Among 8 crystals that contain zinc, the one with an effective electron mass of 0.33 mₑ, within 0.01 mₑ, was sought. The effective electron mass was calculated for one candidate at a time with PBEsol in Quantum ESPRESSO.

The candidates are listed below together with their minimum direct gap, as determined in earlier calculations.

| candidate | structure | minimum direct gap (eV) |
|---|---|---|
| VZn3N3 | P6_3/mmc | 0.46 |
| SrZn2P2 | P-3m1 | 0.90 |
| Zn2Ga3InO8 | R-3m | 2.03 |
| ZnCd3Te4 | P3m1 | 0.64 |
| Zn7SeS6 | Imm2 | 1.76 |
| Zn4CdS5 | R3m | 1.53 |
| Zn8Cd2TeSeS8 | Pm | 0.56 |
| ZnSiO3 | C2/m | 2.87 |

In the search, use was made of the tendency, seen in earlier results for crystals that contain zinc, of a larger minimum direct gap to go mostly with a larger effective electron mass. The search was begun with Zn2Ga3InO8, for which 0.22 mₑ was obtained. A crystal with a larger minimum direct gap was needed after this low value, and ZnSiO3, at 2.87 eV, was calculated, giving 0.33 mₑ. Since the result corresponds to the target of 0.33 mₑ, this crystal was taken as the one sought.